To find the biaxial strain in the (0001) plane that gives GeC (wurtzite) a maximum zone-centre phonon frequency without LO shift of 760.62 cm⁻¹ (within 1.00 cm⁻¹), I ran VASP 6.6.1 with PBEsol at several settings. Keep in mind that the settings are limited to -2.25, -1.5, -0.75 and 0 %.

I began with a run at 0 %. It came out at 753.97 cm⁻¹. My first run was at an end of the range. The value came out too low. That leaves settings on one side only, so I moved to −0.75 %. It gives 760.50 cm⁻¹. This lies within the tolerance of the target. The search took two runs.